Finding the pressure that gives AlAsO3 (R3m) its desired volume per atom

At which pressure does the volume per atom of AlAsO3 (R3m) reach 11.10 Å³, within 0.03 Å³? Calculations with PBE in VASP are used to answer this question. Calculations are available only at the following settings: 0, 1.5, 3, 4.5 and 6 GPa.

The search begins at 1.5 GPa, where the result is 11.42 Å³. It is well established that pressure lowers the volume per atom. As the current result was too high, the setting 3 GPa was the sensible next choice, and it returned 11.26 Å³.

A linear estimate from the two most recent results points to roughly 4.5 GPa. The closest setting that can be used is 4.5 GPa, and it yields 11.12 Å³. The value is acceptably close to 11.10 Å³, and no further runs are required.